This search looks for the share of Te replaced by S that gives Ti3WTe3Se5 (P3m1) a mean nearest-neighbour distance of 2.67 Å, with a tolerance of 0.01 Å. All runs use rVV10 in the unnamed code. The available settings are limited to 0, 33.3, 66.7 and 100 %.

The search starts at 66.7 %, which gives 2.56 Å. The first value falls short of the target. A run at 33.3 % is needed to show the direction and yields 2.63 Å. A straight line through the last two runs reaches the target at about 14 %. The nearest available setting, 0 %, gives 2.67 Å. At 0 %, the value 2.67 Å lies within the tolerance, and the search ends after three runs.

The following table gives every run described above, in order of execution.

| share replaced (%) | mean nearest-neighbour distance (Å) |
|---|---|
| 66.7 | 2.56 |
| 33.3 | 2.63 |
| 0 | 2.67 |